# Adjusting biaxial strain in the (0001) plane to reach a chosen volume per atom in BaSrO2 (R-3m)

Here the biaxial strain in the (0001) plane is varied until the calculated volume per atom of BaSrO2 (R-3m) lies within 0.1 Å³ of 18.7 Å³. All runs use PBE in the unnamed code. The available settings are -4.5, -3, -1.5 and 0 %, and runs at any other setting are not possible.

The first run, at -1.5 %, gives 19.1 Å³. It is known that stretching a crystal usually gives it more volume. With the value so far too high, the workflow continues on the side this indicates and calculates -3 %, which yields 18.7 Å³. This meets the target within the allowed tolerance, and the search ends with two runs in total.